# Finding the strain along [110] under uniaxial stress for a set Fermi velocity in MgIn2 (I4/mmm)

This entry finds the strain along [110] under uniaxial stress at which the Fermi velocity of MgIn2 (I4/mmm) reaches 11.570 ×10⁵ m/s, within 0.020 ×10⁵ m/s. Calculations with LDA in GPAW 26.7.0 supply each value. Runs are possible at 0, +1.5, +3 and +4.5 % only.

The first run, at 0 %, gives 11.216 ×10⁵ m/s.
The opening run takes the outermost setting and falls short of the target. No setting lies further out, so the next candidate is +1.5 %. It gives 11.243 ×10⁵ m/s.
The step went the right way and stopped short, so the run at +4.5 %, further along, follows and gives 11.567 ×10⁵ m/s.
The value falls within the tolerance of the target, which ends the search.